### Density of states near the Fermi level of Ni3Ru7 (Amm2) as a function of biaxial strain in the (100) plane

Goal: find the biaxial strain in the (100) plane at which the density of states near the Fermi level of Ni3Ru7 (Amm2) equals 1.229 states/eV per atom to within 0.006 states/eV per atom. Method: PBE calculations in VASP 6.6.1. Only the following settings can be used in a run: -1.6, -0.8, 0, +0.8 and +1.6 %.

The first setting tried is 0 %, which gives 1.171 states/eV per atom. Too low. A single run does not say which way to change the setting, so the next run is at +1.6 %. It gives 1.227 states/eV per atom. This lies within the tolerance around the target, and the search is complete after two runs.